This page records a search among 8 indium-doped crystals for a substitution energy of 0.9 eV (tolerance 0.2 eV). Calculations were done one by one with PBEsol in VASP. Earlier calculations already give the distance to the site's neighbours for all candidates. Here they are:

<table>
<tr><th>candidate</th><th>crystal structure</th><th>defect</th><th>mean distance to neighbours (Å)</th></tr>
<tr><td>MgZnSiO4</td><td>I2_12_12_1</td><td>In-doped, cell of 28 atoms</td><td>2.18</td></tr>
<tr><td>ZrHfS4</td><td>P2_1/m</td><td>In-doped, cell of 24 atoms</td><td>2.66</td></tr>
<tr><td>BaSrTi2O6</td><td>Amm2</td><td>In-doped, cell of 30 atoms</td><td>2.11</td></tr>
<tr><td>SnPb3S4</td><td>Cmmm</td><td>In-doped, cell of 32 atoms</td><td>2.92</td></tr>
<tr><td>LiCdC12</td><td>P6/mmm</td><td>In-doped, cell of 56 atoms</td><td>3.51</td></tr>
<tr><td>Nb3Ge</td><td>Pm-3n</td><td>In-doped, cell of 32 atoms</td><td>2.94</td></tr>
<tr><td>Mg4ZnO5</td><td>Immm</td><td>In-doped, cell of 50 atoms</td><td>2.21</td></tr>
<tr><td>AlTlS2</td><td>P6_3/mmc</td><td>In-doped, cell of 32 atoms</td><td>2.57</td></tr>
</table>

Among indium-doped crystals, a larger distance to the site's neighbours has mostly gone with a lower substitution energy in earlier results, so I let that guide which candidate to try. First candidate: In-doped ZrHfS4, with 4.7 eV. To bring the value down I chose In-doped LiCdC12, with a larger distance to the site's neighbours (3.51 Å). It gives 0.6 eV. Since the result is below the target, I picked In-doped Nb3Ge, with a smaller distance to the site's neighbours of 2.94 Å. Its result is 1.3 eV. After three runs, the search ends without a match. Going by the results so far and the rule I used to pick candidates, the crystal I am after should have a distance to the site's neighbours between 2.94 Å and 3.51 Å, but none of the untried candidates falls in that range. The closest I got was In-doped LiCdC12, at 0.6 eV.